So, for BN (single layer), we're looking for the share of B replaced by Al where the in-plane Young's modulus comes out at 130 N/m, within 5 N/m. Each run is an LDA calculation in CP2K. Before guessing, remember that the setting can only be 0, 25, 50, 75 and 100 %, because those are the runs we are able to do.

Starting with 25 %, the result is 192 N/m. The result is too high. To find out which way to go, we need a second point, taken at 75 %, and it comes out at 140 N/m. Since the step was in the right direction but too small, 100 % is next, and it gives 117 N/m. So the search ends without a hit. 75 % and 100 % are neighbours, and 130 N/m falls between their results, but neither is within the tolerance. The closer one is 75 %, at 140 N/m. A straight line between the two reaches 130 N/m at about 86 %.